## Determination of the biaxial strain in the (0001) plane at which RbKSn2O3 (R-3m) attains a specified minimum direct gap

This record addresses the following question: at which biaxial strain in the (0001) plane does the minimum direct gap of RbKSn2O3 (R-3m) reach 0.983 eV, within 0.005 eV? The answer is determined by calculations with PBE in ABINIT 10.8.3. All calculations start from structures previously relaxed with PBEsol. Calculations are available only at the following settings: -1, -0.5, 0, +0.5 and +1 %.

Starting at 0 %, the value obtained is 1.004 eV. Being too high, the result calls for a second run. With no direction known from one run, +0.5 % is chosen, giving 1.026 eV.

A straight line through the last two runs reaches the target at about -0.48 %. The nearest available setting is -0.5 %, which gives 0.981 eV. This value lies within the tolerance of the target, and the search stops after three runs.

The following table gives all runs described above, in the order in which they were made.

```
strain (%)  minimum direct gap (eV)
0                             1.004
0.5                           1.026
-0.5                          0.981
```